My aim was to find the pressure for which the density of InFeCo2 (Heusler) comes to 9.829 g/cm³ with an accuracy of 0.020 g/cm³. I did this with PBEsol in VASP 6.6.1. Runs were possible only at 0, 3, 6 and 9 GPa, so I had to choose from these values.

The first calculation was at 3 GPa, and the result was 9.562 g/cm³. Because pressure raises the density, and my value was too low, I tried 6 GPa next and obtained 9.702 g/cm³. From a linear estimate based on the last two runs, the target should be at about 8.7 GPa. I ran the closest available setting, 9 GPa, and got 9.835 g/cm³. Because this result is within the tolerance of the target, I did not need any further runs.

The runs I made, listed in the same order as I did them, are shown in this table.

| pressure (GPa) | density (g/cm³) |
|---|---|
| 3 | 9.562 |
| 6 | 9.702 |
| 9 | 9.835 |